Problem: find the biaxial strain in the (001) plane for which the calculated minimum direct gap of ZnSe (zinc blende) lies within 0.007 eV of 1.875 eV. Method: r2SCAN+D3(BJ), in VASP 6.6.1. Only the following settings are available for runs: -1.5, -0.75, 0, +0.75 and +1.5 %.

At 0 %, the starting point, the result is 1.939 eV. The first value lies above the target. To learn which way to move, we add a run at +1.5 %, giving 1.806 eV.

Drawing a straight line through the last two results, we expect the target near +0.72 %. We run at +0.75 %, the closest setting available, and obtain 1.871 eV. The value falls within the tolerance, so no further runs are needed. In all, the search took three runs.